**Screening crystals of space group I4mm that contain antimony for a target longitudinal speed of sound**

Calculations with PBEsol in VASP 6.6.1 are run on 10 crystals of space group I4mm that contain antimony in turn. The aim is a longitudinal speed of sound of 3.72 km/s. The tolerance is 0.02 km/s.

Earlier calculations give the volume per atom for every candidate. They are listed below.

| candidate | volume per atom (Å³) |
|---|---|
| BaSr2CaSb2O | 30.303 |
| K3NaMg4Sb4 | 30.371 |
| Ba2Ca2BiSbS | 34.661 |
| K4Mg4SbAs3 | 27.718 |
| BaSr3Sb2O | 31.079 |
| BaCa3Sb2O | 27.579 |
| K4Mg4SbP3 | 26.353 |
| K4Mg4Sb3As | 30.169 |
| KNa3Mg4Sb4 | 28.209 |
| K4Mg4Sb3P | 29.783 |

For crystals of space group I4mm that contain antimony, earlier results show a trend. Where the volume per atom is larger, the longitudinal speed of sound is mostly lower. The choice of candidates follows this trend. K4Mg4Sb3P is calculated first. It gives 3.88 km/s. Since the value is too high, the next crystal needs a larger volume per atom. BaSr3Sb2O has a volume per atom of 31.079 Å³. Its calculated value is 3.86 km/s. This result is too high. The next candidate therefore has a larger volume per atom. It is Ba2Ca2BiSbS, with a volume per atom of 34.661 Å³. Its result is 3.74 km/s. This is the crystal the search was looking for. It was found after three runs.